Calculations at the PBE level with CP2K were used to find the biaxial strain in the (0001) plane for which the band gap of WMoS4 (P-6m2) equals 0.822 eV to within 0.009 eV. The structures used here were obtained from a preceding relaxation with PBE+D3(BJ). No runs are possible at settings other than -2, -1, 0, +1 and +2 %.

A value of 0.805 eV resulted from the initial run at 0 %.

The first result is below the target, so a second point at +2 % was calculated to find the direction of change. A value of 0.580 eV was obtained.

The last step went in the wrong direction, so −1 %, on the other side, was tried next. It gave 0.827 eV.

With this value, the target is reproduced within the tolerance, and the search was terminated.

Exactly 0.822 eV would be reached at approximately −0.77 %, as estimated by interpolation between the runs.

The table below gives all of the preceding runs, arranged in the order of their execution.

| strain (%) | band gap (eV) |
|---|---|
| 0 | 0.805 |
| 2 | 0.580 |
| −1 | 0.827 |